The question is which pressure gives Ca2ScNbO6 (P4/mmm) a density of 3.959 g/cm³, within a tolerance of 0.006 g/cm³. Each step is a calculation with vdW-DF, carried out in SIESTA 5.4.2. Runs are available at 0, 1.5, 3 and 4.5 GPa and at no other settings.

To begin with, a run at 0 GPa gives 3.882 g/cm³.

So far the result is too low. Physics offers a guide here: pressure raises the density. Following that hint, the next run uses 3 GPa and yields 3.959 g/cm³.

With that, the target of 3.959 g/cm³ is met within the tolerance, and two runs turned out to be enough.